**Search over pressure for the bulk modulus of GaAs (zinc blende)**

Calculations with PBEsol in VASP determine the pressure at which the bulk modulus of GaAs (zinc blende) comes to 82 GPa, within 2 GPa. The available settings are limited to 0, 2, 4 and 8 GPa.

At 0 GPa, the first result is 70 GPa. Run one, at the end of the available range, fell short of the target. This left settings on a single side only. The next choice was 2 GPa, with a result of 79 GPa. Still short of the target after a step in the right direction, the search moves on to 4 GPa: 87 GPa. Settings 2 GPa and 4 GPa are next to each other and their results enclose the target of 82 GPa. Neither is close enough. The closer of the two is 2 GPa, at 79 GPa. On a straight line between them, the target lies near 2.8 GPa.